**Choosing the biaxial strain in the (001) plane that gives VBe12 (I4/mmm) a target in-plane stress**

We want the biaxial strain in the (001) plane that brings the in-plane stress of VBe12 (I4/mmm) to −1.6 GPa, with a tolerance of 0.3 GPa. To find it, we run calculations with PBEsol in GPAW 26.7.0 at several settings. Keep in mind that results can be obtained for -1, -0.5, +0.5 and +1 % only, so those are the settings we can check.

The first run, at −1 %, gives −3.5 GPa. So far the result is too low. Here it helps that more stretching needs more tensile stress. Following that, we move to −0.5 %, which gives −1.7 GPa. We are within the tolerance now, and the search stops.